## NbAlO4 (P-4m2): finding the pressure that gives a chosen minimum direct gap

Which pressure puts the minimum direct gap of NbAlO4 (P-4m2) at 4.43 eV, within 0.01 eV? Calculations with HSE06@PBE in GPAW settle it. The structures were relaxed with PBEsol beforehand. Runs are only available at 0, 5, 10 and 20 GPa.

Starting at 20 GPa: 4.51 eV. The value from the first run, at the edge of the available settings, is too high. That leaves one direction only, and 10 GPa gives 4.42 eV. That is within the tolerance, so the search stops here.